### Finding the biaxial strain in the (010) plane that gives Zr3HfO8 (Pmm2) the wanted mean nearest-neighbour distance

To find the biaxial strain in the (010) plane that brings the mean nearest-neighbour distance of Zr3HfO8 (Pmm2) to 2.0663 Å, within a tolerance of 0.0008 Å, a sequence of PET-OMat-S calculations was run with UPET. It should be kept in mind that the available settings are limited to 0, +1, +2 and +3 %.

The first run, at 0 %, gives 2.0720 Å.

A value that is too high at the very end of the range leaves only the settings on one side to be tried, and the search accordingly moved to +2 %, where the result was 2.0638 Å.

On a linear estimate the target lies at about +1.4 %, and at +1 %, the nearest setting available, one obtains 2.0678 Å.

The search ended without a suitable setting. The target of 2.0663 Å lies between the results for +1 % and +2 %, which are neighbours among the available settings, but neither falls within the tolerance. The closer of the two is +1 %, with 2.0678 Å, and a straight line between the two results reaches the target at about +1.4 %.

The runs described above are collected in the following table in the order in which they were carried out.

```
strain (%)  mean nearest-neighbour distance (Å)
0                                        2.0720
2                                        2.0638
1                                        2.0678
```